We search 9 crystals that contain vanadium for one with an elastic constant C44 of 45.0 GPa, within 5.0 GPa, computing candidates one by one with PBEsol in Quantum ESPRESSO 7.5.

The table below lists the formation energy for each candidate, as known from earlier calculations.

```
candidate,structure,formation energy (eV/atom)
TaVC2,P4/mmm,-0.5518
TiVC2,P4/mmm,-0.7185
VN,WC type,-1.4117
VSiGe,I4mm,-0.3454
VPd,P4/mmm,-0.2225
VP,NiAs type,-0.9241
TaV2W,Heusler,-0.0245
V2ReW,Heusler,-0.2524
Li2VSbO6,R-3,-1.9749
```

Earlier results for crystals that contain vanadium show that those with a higher formation energy mostly have a lower elastic constant C44. This guides the choice of candidates. For TiVC2, the first candidate, the result is 194.9 GPa. The value lies above the target. Next is TaV2W, whose formation energy of −0.0245 eV/atom is higher, and it gives 47.3 GPa. That matches the target of 45.0 GPa, and the search among crystals stops here.